Among 10 crystals of three elements, a crystal with a linear thermal expansion coefficient at 300 K of 4 ×10⁻⁶/K, within 1 ×10⁻⁶/K, was sought. Candidates were calculated one after another with PBEsol in VASP.

Earlier calculations had provided the bulk modulus for every candidate. These values are given in the following table.

| candidate | structure | bulk modulus (GPa) |
|---|---|---|
| KInTe2 | I4/mcm | 19 |
| TiNb2B6 | R-3m | 292 |
| YInAg2 | Heusler | 90 |
| Mg3ZnO4 | Pm-3m | 168 |
| ZrTi3H8 | I4/mmm | 146 |
| ZnHg3S4 | P-43m | 64 |
| MgTiB4 | Pmmm | 205 |
| IrAsSe | P2_13 | 175 |
| Cu2ICl | P-4m2 | 53 |
| CaPb3F8 | Pm-3m | 79 |

Among crystals of three elements, earlier results had shown that a higher bulk modulus was mostly accompanied by a smaller linear thermal expansion coefficient at 300 K. I used this to choose the next candidate.

1. First, Cu2ICl was calculated, with a result of 13 ×10⁻⁶/K.
2. Since the result was too high, the next candidate was chosen with a higher bulk modulus. This was ZrTi3H8 (146 GPa), which gave 6 ×10⁻⁶/K.
3. Based on a linear estimate from the last two results, the target corresponded to a bulk modulus of about 173 GPa. Next came IrAsSe, the nearest remaining candidate (175 GPa), which gave 6 ×10⁻⁶/K.
4. The value exceeded the target, and MgTiB4, whose bulk modulus of 205 GPa was higher, was calculated next. It gave 6 ×10⁻⁶/K.
5. As the result lay above the target, TiNb2B6 was taken next for its higher bulk modulus of 292 GPa, and it gave 5 ×10⁻⁶/K.

This was the crystal that had been sought, and the search ended there.